Calculations with evGW0@r2SCAN in VASP 6.6.1 are used to find at which biaxial strain in the (001) plane the minimum direct gap of HgI (I4/mmm) comes to 3.25 eV, within 0.01 eV. The structures used here had been relaxed beforehand with HSE06+D3. Runs could be performed at -3, -2, -1 and 0 % and at no other settings.

The search begins at 0 %, which gives 3.33 eV. With the first run placed at the extreme end of the range and its result too high, the search could only move in one direction. -2 % was therefore tried next, giving 3.17 eV. Drawing a straight line through the last two results puts the target near -1.0 %, so the next run is at -1 %, the closest setting available. It gives 3.25 eV. That result is within the tolerance, and no further runs were needed.